### Finding the biaxial strain in the (100) plane that gives BaSr2Ru3O9 (P4/mmm) the density we want

You wanted to know at which biaxial strain in the (100) plane BaSr2Ru3O9 (P4/mmm) has a density of 6.921 g/cm³, to within 0.009 g/cm³. I ran PBEsol in VASP at several settings to find out. Runs are possible at -1, -0.5, 0, +0.5 and +1 % and at no setting in between.

The run at 0 % came first, with 6.903 g/cm³. With the current value too low, and given that stretching a crystal usually lowers its density, the sensible next step was -0.5 %. It produced 6.946 g/cm³. Neither of the adjacent settings -0.5 % and 0 % gets within the tolerance, although 6.921 g/cm³ lies between what they give. The best of them is 0 %, with 6.903 g/cm³. By linear interpolation the target would be reached at about -0.21 %, which is not one of the available settings.